The biaxial strain in the (010) plane is adjusted until the strain normal to the plane of Zr2Br5Cl3 (P1) lies within 0.100 % of 1.017 %. Each run uses PBE+D3(BJ) as implemented in VASP 6.6.1. Runs could be carried out at -2.4, -1.2, +1.2 and +2.4 % and at no other setting.

A first calculation is made at +2.4 %. It yields -0.875 %. It is known that a crystal that is stretched in a plane usually gets thinner across it. With the current value too low, this fixes the side on which the next setting lies. The run at -1.2 % gave 0.491 %. Following a straight line through the two latest results, the target should lie near -2.6 %. The run is made at -2.4 % and yields 1.069 %. With this result, the target of 1.017 % is met within the tolerance. The search is complete.

All runs are collected in the following table. They appear in the order in which they were carried out.

```json
[
  {"strain (%)": 2.4, "normal strain (%)": -0.875},
  {"strain (%)": -1.2, "normal strain (%)": 0.491},
  {"strain (%)": -2.4, "normal strain (%)": 1.069}
]
```